## Finding a target bulk modulus among crystals that contain germanium

The goal is a crystal with a bulk modulus of 70 GPa. A deviation of up to 5 GPa is accepted. There are 12 crystals that contain germanium to choose from. We calculate them one by one with PET-OMat-S in UPET. Earlier calculations provide the formation energy for each candidate, as listed in the table.

```
candidate     structure  formation energy (eV/atom)
SiGe4SnN8           R3m                       -0.03
ZrCo6Ge5Sn        P-6m2                       -0.29
Nb4Co4SiGe3       P-43m                       -0.52
NiPtSiGe           Pmm2                       -0.33
Si6Ge5Sn           P3m1                        0.06
CoPdGe2          P2_1/c                       -0.33
Si2GeC       I2_12_12_1                        0.23
PtGeTeSe         P4/mmm                       -0.14
ZrCo6Si2Ge4       P-6m2                       -0.43
Si3Ge               R3m                        0.02
HfGe2Sn             R3m                        0.25
VW2Si5Ge           I4mm                       -0.30
```

Earlier results for crystals that contain germanium show that those with a higher formation energy mostly have a lower bulk modulus. This guides the choice of candidate.

The first candidate is CoPdGe2. Its bulk modulus comes out at 138 GPa.

This is too high. So a crystal with a higher formation energy is next: Si3Ge, with a formation energy of 0.02 eV/atom. It gives 80 GPa.

A linear estimate from the last two results points to a formation energy near 0.08 eV/atom. The closest remaining candidate is Si6Ge5Sn (0.06 eV/atom). Its result is 68 GPa.

This is the crystal that was sought.